The aim is to find, among 15 sheets that contain selenium, a crystal whose minimum direct gap is 1.34 eV to within 0.06 eV. Candidates were calculated one after another using r2SCAN+D3(BJ) in VASP 6.6.1.

For each candidate, the mean nearest-neighbour distance has already been calculated. These values are collected below.

| candidate | form | mean nearest-neighbour distance (Å) |
|---|---|---|
| InSbTe2Se | single layer | 2.923 |
| Zr2Se3S | 2 layers | 2.625 |
| WMo3Se4S4 | 2 layers | 2.444 |
| Ga2TeSe | parallel, Se over a hollow | 2.496 |
| BiSb5Te7Se2 | single layer | 2.956 |
| Al4TeSeS2 | single layer | 2.373 |
| HgPbSe2 | 2 layers | 2.704 |
| BiSbSe3 | 2 layers | 2.855 |
| AlSe | 5 layers | 2.448 |
| NbSeSBr2 | 2 layers | 2.459 |
| GeAsSe | 2 layers | 2.391 |
| Mo2TeSe2S | single layer | 2.494 |
| WSeS | 4 layers | 2.450 |
| Bi2Te2Se | parallel, Te over Te | 3.018 |
| Sb4Te2Se3S | single layer | 2.839 |

For sheets that contain selenium, earlier results indicate that the minimum direct gap is mostly smaller where the mean nearest-neighbour distance is larger. The choice of candidates follows this tendency.

Starting with Mo2TeSe2S, the result is 1.46 eV. To lower the result, a candidate with a larger mean nearest-neighbour distance is needed. Ga2TeSe, at 2.496 Å, gives 1.36 eV. This crystal meets the target within the tolerance and is the one sought.